Search for a given band gap among crystals that contain germanium

The aim is to identify, among 10 crystals that contain germanium, a crystal whose band gap is 8.265 eV within 0.300 eV. Calculations with GLLB-SC in GPAW 26.7.0 are performed on one candidate at a time. The atomic positions and cell shapes were taken from earlier relaxations carried out with r2SCAN. For all candidates, the mean atomic mass is available beforehand and appears in the table that follows.

```
candidate	structure	mean atomic mass (u)
ZrSi2GeO8	C2/m	29.00
SiGe2	I4_1/amd	57.78
Cs2GeCl6	Fm-3m	61.24
Mg2Ge	antifluorite	40.41
GeSnTe2	Cm	111.63
CdAg2GeS4	Pmn2_1	66.13
ZrGeO4	R-3m	37.98
MgGeO2	Pnma	32.23
Si6GeSn	Cm	44.98
Si2GeO6	C2	24.98
```

For crystals that contain germanium, the band gap has been found in most cases to decrease as the mean atomic mass increases, which informs the selection of the next candidate. The initial candidate, MgGeO2, gives a value of 2.328 eV. Because this value is below the target, the next calculation concerns Si2GeO6, whose mean atomic mass is lower, at 24.98 u. It returns 8.213 eV. Accordingly, this is the crystal sought, and no further candidates need to be examined.